### Search over biaxial strain in the (11-20) plane for a target mean nearest-neighbour distance of Si2GeC3 (P6_3mc)

The aim was to find the biaxial strain in the (11-20) plane at which the mean nearest-neighbour distance of Si2GeC3 (P6_3mc) reached 1.9037 Å, within 0.0020 Å. Each run was a PBE calculation in GPAW 26.7.0. No runs were possible at settings other than -2.4, -1.6, -0.8 and 0 %.

The first calculation was done at −0.8 % and gave 1.8975 Å. At this point the result was too low. It is known that stretching a crystal usually moves its atoms apart, so the search moved to 0 %. This gave 1.9089 Å. No setting met the target. The target of 1.9037 Å lay between the results for the neighbouring settings −0.8 % and 0 %, but neither result was within the tolerance. The closest was 0 %, with 1.9089 Å. A straight line between the two results reaches the target at about −0.36 %.